**Searching crystals of four elements for a chosen maximum zone-centre phonon frequency without LO shift**

The question is which of 16 crystals of four elements has a maximum zone-centre phonon frequency without LO shift of 293.68 cm⁻¹, within 30.00 cm⁻¹. We calculate the maximum zone-centre phonon frequency without LO shift one candidate at a time, with PBE in VASP 6.6.1.

The mean atomic mass is already known for each candidate, as listed below.

| candidate | mean atomic mass (u) |
|---|---|
| SrCaZr2O6 (P4/mmm) | 40.61 |
| CsTlIBr (P4/mmm) | 136.02 |
| LaTiAsO6 (P312) | 39.74 |
| Ga2In3As4P (R3m) | 81.46 |
| LiTa2AgO6 (Cmmm) | 57.27 |
| YSc2In2N5 (C2/m) | 47.85 |
| Be2HgTe2S (P3m1) | 84.31 |
| TaNb3As2P2 (Cm) | 83.93 |
| CsRb3H2Br2 (I4/mmm) | 68.89 |
| GaCuTeSe (P4/mmm) | 84.96 |
| Mg2TiSnO6 (R3) | 31.12 |
| CaZrAl2O6 (P4/mmm) | 28.13 |
| CdSnSeS (Pmm2) | 85.54 |
| K2Na2PBr (P4mm) | 39.18 |
| Sr2SiCO6 (R32) | 31.13 |
| BaHfFe2O6 (R3) | 52.35 |

For crystals of four elements, earlier results suggest that where the mean atomic mass is higher, the maximum zone-centre phonon frequency without LO shift is mostly lower. That points us toward the next candidate.

We start with Sr2SiCO6, which gives 1361.95 cm⁻¹. That is too high, so we turn to a crystal with a higher mean atomic mass: CsTlIBr, whose mean atomic mass is 136.02 u. It gives 86.91 cm⁻¹. The result falls short of the target. Next comes CdSnSeS, with a lower mean atomic mass of 85.54 u, and it gives 211.43 cm⁻¹. If we draw a straight line through the last two results, the target falls at a mean atomic mass of roughly 52.20 u. The closest candidate left is BaHfFe2O6, at 52.35 u, which yields 619.37 cm⁻¹. Treating the last two results as lying on a straight line, we expect the target near a mean atomic mass of 78.85 u. We take Ga2In3As4P, whose mean atomic mass of 81.46 u is closest, and get 306.86 cm⁻¹. This crystal satisfies the requirement, and we can stop after five runs.